Search over biaxial strain in the (110) plane for a target bulk modulus of GaAlP2 (P-4m2)

Target: bulk modulus of GaAlP2 (P-4m2) equal to 82 GPa, within 1 GPa. The biaxial strain in the (110) plane needed is found from PBEsol calculations in Quantum ESPRESSO 7.5. Only the settings 0, +1.2, +2.4 and +3.6 % are available for calculation.

The search begins at 0 %, which gives 86 GPa. With the first value too high and the first setting already at the edge of the range, all remaining candidates lie on one side. The run at +1.2 % followed, giving 82 GPa. The target of 82 GPa is met at +1.2 % (82 GPa). Total: two runs.